## A crystal with a chosen density among crystals that contain yttrium

This entry follows a search among 11 crystals that contain yttrium for a density of 7.9 g/cm³, to within 0.1 g/cm³. Each candidate was calculated in turn with PBE in the unnamed code. For each candidate the mean atomic mass is already known. It is listed here.

| candidate | mean atomic mass (u) |
|---|---|
| YHO2 (Pmn2_1) | 30.5 |
| Y4P3F3 (P2/m) | 50.6 |
| YAlGaN3 (Cc) | 37.9 |
| YTiSi (P4/nmm) | 55.0 |
| Y2SiGeO7 (Cm) | 35.5 |
| Ca2YInTe5 (P2_1) | 102.4 |
| YAuS2 (P3m1) | 87.5 |
| YScTaNbO8 (P2) | 44.6 |
| YOs4Sb12 (Im-3) | 135.9 |
| Y2TaAsO8 (Cm) | 46.8 |
| YGaIn2As4 (Pmm2) | 86.0 |

The choice is guided by earlier results for crystals that contain yttrium. In these, crystals with a higher mean atomic mass mostly also have a higher density.

The first candidate is YTiSi, whose density comes out at 4.4 g/cm³.

Below the target, so the search turns to a higher mean atomic mass. For YOs4Sb12, with a mean atomic mass of 135.9 u, the result is 9.2 g/cm³.

A linear estimate from the last two results points to a mean atomic mass near 114.0 u. The closest remaining candidate is Ca2YInTe5, at 102.4 u, which yields 5.2 g/cm³.

No match found. The guiding rule and the data gathered point to a mean atomic mass from 102.4 u to 135.9 u, and none of the remaining candidates has one in that interval. Closest so far: YOs4Sb12, with 9.2 g/cm³.